Matching a prescribed ionisation energy within a set of films with (10-10) faces

Which of 15 films with (10-10) faces has an ionisation energy of 6.5 eV, within 0.1 eV, is settled here by calculating the candidates one after another with HSE06@PBE in GPAW. Relaxed structures were taken from a prior step with r2SCAN.

For each candidate, the band gap is already known from earlier calculations and is given in the following table.

```
candidate         crystal structure              film  band gap (eV)
AlGaInAs3(10-10)             P6_3mc            10.6 Å          1.465
SiC(10-10)                 wurtzite  13.4 Å, H-capped          3.584
GaAs(10-10)                wurtzite            10.3 Å          1.644
AlN(10-10)                 wurtzite            16.3 Å          4.055
GaP(10-10)                 wurtzite            13.3 Å          2.020
Al2GaB3N6(10-10)               P31m             4.3 Å          3.218
Cd3TeSe2(10-10)              P6_3mc             7.6 Å          1.758
MgTe(10-10)                  P6_422             6.5 Å          2.675
NaLaTe2(10-10)                 R-3m             7.9 Å          2.596
AlInO3(10-10)              P6_3/mmc            11.4 Å          2.963
ZnPbSeS(10-10)               P6_3mc             6.8 Å          2.726
AlGa5N6(10-10)                 P31m            14.3 Å          3.347
CdSe(10-10)                wurtzite             3.7 Å          2.525
BeS(10-10)                 wurtzite            14.8 Å          4.559
AlAs(10-10)                wurtzite             3.5 Å          3.273
```

As earlier results for films with (10-10) faces show, those with a larger band gap tend to have a higher ionisation energy, which serves as a guide in choosing candidates.

1. The first candidate is GaAs(10-10), with an ionisation energy of 5.2 eV.
2. Since the value is too low, a crystal with a larger band gap is chosen next. This is SiC(10-10), with 3.584 eV, and it gives 5.5 eV.
3. Next comes BeS(10-10), chosen for its larger band gap of 4.559 eV because the last result was too low, and it yields 7.0 eV.
4. From a straight line through the last two points, a band gap of about 4.234 eV should meet the target. The nearest candidate left is AlN(10-10), at 4.055 eV, giving 6.5 eV.

With this result inside the tolerance, the search among crystals ends after four runs.